Density of crystals that contain nitrogen: search for a target value

To identify a crystal with a density of 6.18 g/cm³ (tolerance 0.30 g/cm³) among 11 crystals that contain nitrogen, candidates were calculated sequentially with PBE in the unnamed code. The mean atomic mass of each candidate is already known and is listed below.

```
candidate  structure  mean atomic mass (u)
Ge3N           Pm-3n                  58.0
Mg3TiN3        Pm-3m                  23.3
Zr5TiN6        P-6m2                  49.0
ZnSnN2         P-4m2                  53.0
Na4Y3N         Pm-3m                  46.6
BH8N            Pma2                   3.3
Hf2TiN3        P-3m1                  74.5
ZrAl2N3       I4/mmm                  31.2
Zr3TiN4       P4/mmm                  47.2
GeSn2N2         C2/m                  67.6
W3N4           Pm-3m                  86.8
```

Earlier results for crystals that contain nitrogen show that those with a higher mean atomic mass mostly have a higher density. This guides the choice of candidates.

Starting with Na4Y3N, the result is 3.01 g/cm³.

Too low. Moving to a higher mean atomic mass, the next run is GeSn2N2 (mean atomic mass 67.6 u), with a result of 6.76 g/cm³.

A straight line through the last two results puts the target at a mean atomic mass of about 64.4 u. Of the remaining candidates, Ge3N comes nearest (58.0 u), and it gives 5.93 g/cm³.

This is the required crystal. The search is complete after three runs.